I am looking for a crystal among 9 crystals of space group P3m1 that contain phosphorus whose formation energy is -0.22 eV/atom, give or take 0.03 eV/atom. Each candidate is calculated separately with PBE in Quantum ESPRESSO.

For each candidate I already have the mean atomic mass:

```
candidate    mean atomic mass (u)
Al8P3N5                      23.7
HgSnPN                       91.1
Al2Ga3In3P8                  53.5
Ga6SbAs2P3                   65.2
BSbP2                        48.6
In6SbAs2P3                   87.8
Al3SbP2                      44.1
Ga2InSbP2                    73.0
Al6SbAs2P3                   43.9
```

My choice follows a trend from earlier results for crystals of space group P3m1 that contain phosphorus: a higher mean atomic mass mostly means a higher formation energy.

The first calculation, for HgSnPN, gives a formation energy of 0.48 eV/atom. That is too high, so the next candidate should have a lower mean atomic mass. I chose Al2Ga3In3P8, whose mean atomic mass is 53.5 u. It gives -0.37 eV/atom. A linear estimate from the last two results points to a mean atomic mass near 60.1 u. The closest remaining crystal is Ga6SbAs2P3, at 65.2 u, which gives -0.30 eV/atom. The straight line through the last two results meets the target near a mean atomic mass of 78.6 u, so I ran Ga2InSbP2, whose mean atomic mass of 73.0 u is the closest left. It gives -0.23 eV/atom. That matches the target of -0.22 eV/atom, and the search ends after four runs.